## Screening crystals that contain iron for a specified volume per atom

Out of 15 crystals that contain iron, I looked for one with a volume per atom of 16.4 Å³, within 0.5 Å³. Each candidate was calculated in turn using PET-OMat-S in UPET. The following table lists the known mean atomic mass of each candidate.

\begin{tabular}{lrr}
\hline
candidate & structure & mean atomic mass (u) \\
\hline
GaFeCo2 & Heusler & 60.9 \\
MnFeCo2 & P4/mmm & 57.2 \\
MnFeCo3Pt3 & P4mm & 109.1 \\
ZnFeB8 & C2/m & 20.8 \\
KFe2Se3 & Cmcm & 64.6 \\
GdFe2Ge2 & I4/mmm & 82.8 \\
FeMo2 & Fmmm & 82.6 \\
SrHfFe2O6 & R32 & 47.4 \\
Fe2Co2Pd3 & I4mm & 78.4 \\
FeAg2SnS4 & Fmm2 & 64.8 \\
Fe4Co2SiGe & P-4m2 & 55.2 \\
Fe3Ge & Fm-3m & 60.0 \\
MnFe2CoNi8 & Pmm2 & 57.9 \\
FeCoNi5Pt & P4/mmm & 75.4 \\
La4MnFe3Si4 & I-42m & 74.2 \\
\hline
\end{tabular}

Among crystals that contain iron, previous results show that the volume per atom is mostly larger where the mean atomic mass is higher, so the choice was guided by the mean atomic mass.

First, FeCoNi5Pt was calculated, and the result is 11.6 Å³. Since the result is too low, I moved to GdFe2Ge2, whose mean atomic mass is higher at 82.8 u, and this gives 16.5 Å³. This lies close enough to the target of 16.4 Å³, so the search ended with this crystal after two runs.